Screening crystals that contain indium for a target band gap

Calculations with PBE in ABINIT are used to identify which of 8 crystals that contain indium has a band gap of 0.7 eV, within 0.1 eV. The candidates are treated one at a time. The table below gives, for each candidate, the formation energy from earlier calculations.

```
candidate     structure  formation energy (eV/atom)
Al4In4Bi3As5       Imm2                     -0.1497
ScGaIn2N4            Cm                     -0.4433
Ga2In2AsN3           Pm                     -0.0562
AlGaIn2P4          P3m1                     -0.3419
In4AsP2N            R3m                     -0.0118
Al3GaIn4N8           Cm                     -0.4430
ScGaInN3         P2_1/m                     -0.4899
AlIn3O6              R3                     -1.8202
```

For crystals that contain indium, earlier results indicate that the band gap is mostly smaller where the formation energy is higher. The choice of the next candidate follows this.

For In4AsP2N, the first candidate, the calculated band gap is 0.0 eV.

Since the value is too low, a candidate with a lower formation energy follows, namely ScGaInN3 with -0.4899 eV/atom. The calculation gives 1.4 eV.

A straight line through the last two results puts the target at a formation energy of about -0.2508 eV/atom. AlGaIn2P4 comes nearest among those left, at -0.3419 eV/atom. It gives 0.7 eV.

This crystal is therefore the one sought, and the search ends.